Search among crystals of space group P-4m2 for a wanted minimum direct gap

Among 12 crystals of space group P-4m2, one with a minimum direct gap of 1.573 eV to within 0.100 eV was sought. Candidates were calculated one at a time with HSE06 in VASP. Before these calculations, the structures had been relaxed with r2SCAN.

The mean atomic mass is already known for every candidate and is listed below.

| candidate | mean atomic mass (u) |
|---|---|
| Hf3SnO8 | 65.2 |
| MgCdTe2 | 98.0 |
| MgZn2PbTe4 | 109.1 |
| ZnBeS2 | 34.6 |
| In3AgP2Se2 | 84.0 |
| B2SbAs | 54.6 |
| Ca2SeS | 47.8 |
| MgCdS2 | 50.2 |
| In3AsP2 | 80.2 |
| GaInSb2 | 107.0 |
| ZnSiP2 | 38.9 |
| MgCdSe2 | 73.7 |

In earlier results for crystals of space group P-4m2, a higher mean atomic mass usually came with a smaller minimum direct gap. Candidates were selected with this in mind. To begin, GaInSb2 is taken, giving a minimum direct gap of 0.367 eV. Since the value falls short, a candidate with a lower mean atomic mass comes next. That is In3AgP2Se2 (84.0 u), which gives 0.933 eV. A straight line through the last two results puts the target at a mean atomic mass of about 58.0 u. Of the remaining candidates, B2SbAs comes nearest (54.6 u) and gives 1.505 eV. With 1.505 eV, B2SbAs meets the target after three runs.